Adjustment of strain along [1-100] under uniaxial stress to reach the required volume per atom of K2CaC2O6 (R-3m)

This memo records a search for the strain along [1-100] under uniaxial stress at which K2CaC2O6 (R-3m) has a volume per atom of 13.42 Å³, within 0.01 Å³, using PBEsol+D3 in SIESTA. The accessible settings are limited to 0, +1.5, +3 and +4.5 %.

The search starts at +1.5 %, which gives 13.36 Å³. Value so far: too low. Known behaviour: stretching a crystal usually gives it more volume. Next setting: +3 %, result 13.42 Å³. The target of 13.42 Å³ is met within tolerance, and the search stops here.